This entry finds the pressure at which the volume per atom of Ba2CuTe3 (P-6) reaches 33.7 Å³, within 0.5 Å³. Calculations with PET-OMAD-S in UPET supply each value. Only the settings 0, 4, 6 and 8 GPa are available for this search.

The search begins at 0 GPa, which yields 47.5 Å³. So far the result is too high, and pressure lowers the volume per atom. The next run therefore uses 4 GPa and yields 40.7 Å³.

A straight line through the two latest results meets the target near 8.1 GPa. The closest available setting is 8 GPa, which gives 33.4 Å³. The value falls within the tolerance of the target, which ends the search.

For reference, the table lists each run in the order in which it was performed.

```
pressure (GPa)  volume per atom (Å³)
0                               47.5
4                               40.7
8                               33.4
```